## Selection of a crystal from crystals that contain phosphorus by its transverse speed of sound

Among 10 crystals that contain phosphorus, a crystal with a transverse speed of sound of 2.8 km/s, within 0.1 km/s, is sought. Calculations with SevenNet-l3i5 in SevenNet are carried out for one candidate after another.

For each candidate, the mean nearest-neighbour distance had already been calculated. These values are collected in the table below.

```
candidate  structure  mean nearest-neighbour distance (Å)
In4BiAsP2        R3m                                2.651
In3AuAs3P       Amm2                                2.556
TaNbAsP           Cm                                2.575
InP         wurtzite                                2.576
TaNbP2          Imm2                                2.534
Ga5AsP4         Imm2                                2.388
Th2AsPTe2      P-4m2                                3.079
ZrCoP          P-62m                                2.466
AlGa2As2P         Cm                                2.411
AlB2P3          Imm2                                2.030
```

Among crystals that contain phosphorus, a larger mean nearest-neighbour distance has mostly been found together with a lower transverse speed of sound in earlier results, and the selection was guided accordingly.

The calculation for the first candidate, ZrCoP, yields 2.4 km/s. The last value lies below the target. Moving to a smaller mean nearest-neighbour distance, Ga5AsP4 (2.388 Å) is calculated, and 3.0 km/s is obtained. A straight line through the last two results puts the target at a mean nearest-neighbour distance of about 2.414 Å. Of the remaining candidates, AlGa2As2P comes closest (2.411 Å), and it gives 2.8 km/s. The target of 2.8 km/s is matched within the tolerance by this crystal, and the search was closed after three runs.